Using PBEsol in the unnamed code, we calculate the transverse speed of sound of 10 crystals that contain lead one by one until a value of 1.08 km/s, within 0.06 km/s, is found.

The known values of the mean atomic mass for all candidates are collected in the table below.

```json
[
  {"candidate": "SiGeSnPbO8 (Imm2)", "mean atomic mass (u)": 46.22},
  {"candidate": "Pb2BiSb3S6O6 (P1)", "mean atomic mass (u)": 70.95},
  {"candidate": "RbPbI3 (Cmcm)", "mean atomic mass (u)": 134.67},
  {"candidate": "ZnNiPb2 (P-3m1)", "mean atomic mass (u)": 134.62},
  {"candidate": "NaLi3PbO4 (P-1)", "mean atomic mass (u)": 35.00},
  {"candidate": "CdAu2PbTeS3 (Cm)", "mean atomic mass (u)": 117.17},
  {"candidate": "Pb2SeS (R-3m)", "mean atomic mass (u)": 131.36},
  {"candidate": "ZrGePb2O6 (Amm2)", "mean atomic mass (u)": 67.42},
  {"candidate": "Pb3SeS2 (P-3m1)", "mean atomic mass (u)": 127.45},
  {"candidate": "CoSnPb (Ima2)", "mean atomic mass (u)": 128.28}
]
```

Among crystals that contain lead, a higher mean atomic mass mostly goes with a lower transverse speed of sound, as earlier results show. This tells us which candidates to try first.

The first candidate is ZrGePb2O6. Its transverse speed of sound is 2.23 km/s. Since the value is too high, we choose CoSnPb, which has a higher mean atomic mass of 128.28 u. The calculation yields 2.05 km/s. This is too high, so the next candidate should have a higher mean atomic mass. We take RbPbI3, with a mean atomic mass of 134.67 u, and obtain 1.10 km/s. With this value inside the tolerance, the search is complete after three runs, and this crystal is the one sought.